To find a crystal with a Young's modulus of 424.95 GPa within 4.00 GPa among 9 crystals of space group P4/mmm, candidates are calculated one after another with optPBE-vdW in VASP. Earlier calculations give the mean nearest-neighbour distance of each candidate, listed in the table below.

<table>
<tr><th>candidate</th><th>mean nearest-neighbour distance (Å)</th></tr>
<tr><td>InNi2Au</td><td>2.7308</td></tr>
<tr><td>InAg2Au</td><td>2.9599</td></tr>
<tr><td>TiVN2</td><td>2.0973</td></tr>
<tr><td>MnGa2</td><td>2.5194</td></tr>
<tr><td>MnIn2</td><td>2.7793</td></tr>
<tr><td>SrAgO2</td><td>2.2747</td></tr>
<tr><td>InCu2Au</td><td>2.7912</td></tr>
<tr><td>MnAl2</td><td>2.5122</td></tr>
<tr><td>InAuPd2</td><td>2.8767</td></tr>
</table>

The choice is guided by earlier results for crystals of space group P4/mmm: in these, a larger mean nearest-neighbour distance mostly comes with a lower Young's modulus. MnAl2 comes first and gives 171.58 GPa. The value is too low, which points to a smaller mean nearest-neighbour distance. The next candidate, TiVN2 at 2.0973 Å, gives 423.30 GPa. This is the crystal that matches 424.95 GPa, found after two runs.